**Screening of crystals of two elements for a target density**

Among 10 crystals of two elements, a crystal with a density of 7.225 g/cm³ within 0.100 g/cm³ is sought. The density is calculated for one candidate at a time, with r2SCAN in VASP 6.6.1.

Each candidate is listed below with its known mean atomic mass.

```
candidate           mean atomic mass (u)
LiH (zinc blende)                    4.0
AsH (rock salt)                     38.0
Al3Cu2 (C2/m)                       41.6
SiS2 (P2_1/c)                       30.7
ScB12 (Fm-3m)                       13.4
TiO (CsCl type)                     31.9
PbTe (zinc blende)                 167.4
Ti3Al5 (P4/mmm)                     34.8
Y3W (Cu3Au type)                   112.6
Sb2S3 (Pnma)                        67.9
```

The choice is guided by earlier results for crystals of two elements, in which a higher mean atomic mass mostly came with a higher density. The density of ScB12, taken first, comes out as 2.858 g/cm³. A higher mean atomic mass is sought because the last value is too low. The candidate Y3W (112.6 u) is taken and gives 7.219 g/cm³. This is the crystal that was looked for. The search is concluded after two runs.